**Selection of a crystal with a target maximum zone-centre phonon frequency without LO shift from crystals of three elements**

Among 14 crystals of three elements, the one with a maximum zone-centre phonon frequency without LO shift of 911 cm⁻¹, within 30 cm⁻¹, was sought. The maximum zone-centre phonon frequency without LO shift was calculated for one candidate at a time with CHGNet 0.3.0 in the chgnet package. The mean atomic mass of each candidate is already known and is listed below.

```
candidate            mean atomic mass (u)
HfWO5 (I4mm)                         63.2
Ga4Sb3P (P-43m)                      84.4
TiTaN2 (P4/mmm)                      64.2
ScAsO4 (I-4)                         30.6
SrCd2O3 (Cmmm)                       60.1
ZrMoO5 (I4mm)                        38.2
WSiO5 (Pm)                           41.7
ZrSO (half-Heusler)                  46.4
HfTiO2 (P321)                        64.6
GaIn3N4 (Pm)                         58.8
Ti2MnFe (P4/mmm)                     51.6
Ti3CN2 (P-3m1)                       30.6
MgCuO2 (P3m1)                        30.0
ZrHfO2 (P321)                        75.4
```

Among crystals of three elements, a higher mean atomic mass has been found in earlier results to go mostly with a lower maximum zone-centre phonon frequency without LO shift, and the choice of candidates was guided accordingly.

1. The first candidate is GaIn3N4, whose maximum zone-centre phonon frequency without LO shift was calculated as 507 cm⁻¹.
2. A crystal with a lower mean atomic mass was needed after this low value, and ScAsO4, at 30.6 u, was calculated, giving 912 cm⁻¹.

This crystal is thus the one that was looked for, and no further candidates were calculated.